Selecting from crystals that contain tin by band gap

This record asks which of 10 crystals that contain tin has a band gap of 1.19 eV, to within 0.05 eV. The band gap is calculated for one candidate at a time with PBEsol in VASP 6.6.1.

The table below lists the volume per atom of each candidate, taken from earlier calculations.

<table>
<tr><th>candidate</th><th>volume per atom (Å³)</th></tr>
<tr><td>ZrSn3O8 (R-3)</td><td>11.30</td></tr>
<tr><td>CoAg2Sn (P4/nmm)</td><td>15.98</td></tr>
<tr><td>MoSn2 (I4/mmm)</td><td>19.12</td></tr>
<tr><td>Ge3Sn5 (P-43m)</td><td>30.12</td></tr>
<tr><td>BaMgSn2O6 (P4/mmm)</td><td>13.33</td></tr>
<tr><td>Zn2Cu2SiSn3P8 (C2)</td><td>20.58</td></tr>
<tr><td>Ge3SnO8 (P2/m)</td><td>10.10</td></tr>
<tr><td>IrSn2 (fluorite)</td><td>21.33</td></tr>
<tr><td>Na2SnSe3 (P-1)</td><td>26.37</td></tr>
<tr><td>SnC5N8 (I-4)</td><td>8.73</td></tr>
</table>

Earlier results for crystals that contain tin show that those with a larger volume per atom mostly have a smaller band gap, and this guided the choice of candidates.

1. The search begins with Zn2Cu2SiSn3P8, whose band gap comes out at 0.00 eV.
2. Too low. Moving to a smaller volume per atom, the search takes Ge3SnO8, at 10.10 Å³, which returns 1.17 eV.

This crystal is therefore the one sought, and the search ends here.